The effective electron mass of Cu2HgSiS4 (I-42m) is to be brought to 0.112 mₑ, within 0.005 mₑ, by choosing the share of S replaced by Se. Each run is an HSE06 calculation in the unnamed code. Restrict the search to 0, 25, 50, 75 and 100 %, since these are the only settings at which runs can be carried out.

The first run, at 25 %, gives 0.187 mₑ.

Since the result exceeds the target and one run gives no direction, we next try 0 % and obtain 0.212 mₑ.

That was the wrong way. Going to the other side, at 75 %, gives 0.138 mₑ.

Since the last step did not go far enough, 100 % is tried next, giving 0.113 mₑ.

That is close enough to the target, so we stop here.